The target is a longitudinal speed of sound of 7.74 km/s, with a tolerance of 0.10 km/s, among 10 crystals that contain cobalt. Each candidate is calculated separately with PET-OMat-S in UPET.

The mean nearest-neighbour distance of each candidate is already known from earlier calculations:

```
candidate,mean nearest-neighbour distance (Å)
CrCo2CuO4 (C2/m),1.91
CoPtGe (half-Heusler),2.46
CoPt2RuSi4 (Pm),2.39
FeCoNi2B4 (Pmm2),1.95
Co6Ir (P-3m1),2.47
CoNi4Si10 (I4/mmm),2.33
Fe9Co5Ni2 (P4/mmm),2.46
Co6NiAg (P-6m2),2.48
AlGa3Co4 (Im-3m),2.49
Ca2TiCoO6 (P4/mmm),2.04
```

For crystals that contain cobalt, earlier results link a larger mean nearest-neighbour distance to a lower longitudinal speed of sound in most cases. This is used to pick the next candidate.

For Co6NiAg, the first candidate, the result is 5.39 km/s. Too low. The next candidate is FeCoNi2B4, whose mean nearest-neighbour distance is smaller at 1.95 Å, and it gives 7.77 km/s. That is within the tolerance, so this crystal is the one being looked for.